The task is to find a crystal with an elastic constant C11 of 97 GPa, within 7 GPa, among 13 crystals of space group R3m. Calculations run one by one with PET-OMAD-S in UPET 0.3.1.

The following table gives the volume per atom of each candidate. All values come from earlier calculations.

| candidate | volume per atom (Å³) |
|---|---|
| HgSiSb2 | 30.41 |
| In5As2P3 | 26.51 |
| Cd4SnTe4Se | 26.68 |
| YSc2In2N5 | 12.32 |
| CaTiPN | 14.44 |
| SnPb4Te4Se | 31.92 |
| GaIn4SbAs4 | 28.31 |
| Al4InP5 | 21.38 |
| Li4CdPdPb2 | 18.23 |
| Si3Sn2C3 | 15.26 |
| Li4Al2CdPd | 15.06 |
| HgCdTe2 | 34.45 |
| Ga4In3Sb7 | 31.12 |

Guide for this search: among crystals of space group R3m, those with a larger volume per atom mostly have a lower elastic constant C11. This comes from earlier results.

The search starts with Al4InP5, which gives 137 GPa. The value is too high, so the search moves to a larger volume per atom. In5As2P3 has 26.51 Å³, and its result is 105 GPa. A straight line through the last two results puts the target at a volume per atom of about 27.79 Å³. GaIn4SbAs4 comes nearest among those left, at 28.31 Å³. It gives 93 GPa. This crystal fits. The search is complete after three runs.